The aim is to find, among 11 films with (010) faces that contain germanium, a crystal with a work function of 4.82 eV within 0.06 eV. Candidates are calculated one after another with PBEsol in the unnamed plane-wave code.

Below, the mean nearest-neighbour distance of each candidate is given as found in earlier calculations.

```
candidate        crystal structure                     film  mean nearest-neighbour distance (Å)
Pt2SiGe(010)                Pmc2_1                    6.0 Å                                2.370
W3Si5Ge(010)                  Fmm2                   13.7 Å                                2.542
Co4SiGe3(010)                   Cm                    9.1 Å                                2.302
Cu2GeS3(010)                  Imm2                   16.5 Å                                2.216
Rh2SiGe(010)                Pmc2_1                   12.9 Å                                2.369
Th2SiGe(010)                Pmc2_1                   11.7 Å                                2.830
TiNi8Si2Ge(010)                  –  10 Å, Ti at the surface                                2.304
TaWSi2Ge2(010)                   –   8 Å, Ge at the surface                                2.583
GeSnSb2Te5(010)                 Cm                    9.2 Å                                2.864
Si4Ge3SnC2(010)                 Cm                    5.5 Å                                2.046
CoGe(010)                     C2/m                    9.3 Å                                2.338
```

Earlier results indicate that, for films with (010) faces that contain germanium, the work function is mostly smaller where the mean nearest-neighbour distance is larger. The choice of candidates follows this pattern.

1. Calculating Si4Ge3SnC2(010) first gives a work function of 4.89 eV.
2. To bring the value down, the search moves to a larger mean nearest-neighbour distance. With 2.216 Å, Cu2GeS3(010) is chosen, and it gives 4.82 eV.

This crystal meets the target within the tolerance, which ends the search after two runs.